## K2IBr (P4/mmm): finding the shear strain between [100] and [001] that gives the wanted mean nearest-neighbour distance

Goal: a mean nearest-neighbour distance of 3.47 Å for K2IBr (P4/mmm), within 0.01 Å, by adjusting the shear strain between [100] and [001]. Calculations: CHGNet 0.3.0, the chgnet package. I have 0, +2.25, +4.5 and +6.75 % to choose from when setting up runs, and nothing in between.

First run: 0 %, result 3.58 Å. The next run uses +2.25 % and gives 3.55 Å. I chose it because the first run, made at the extreme setting, gave a result that was too high, so only settings on one side were left. A straight line through the last two runs reaches the target at about +8.2 %. The nearest setting available is +6.75 %, which gives 3.47 Å. With 3.47 Å at +6.75 %, the target of 3.47 Å is met. I needed three runs.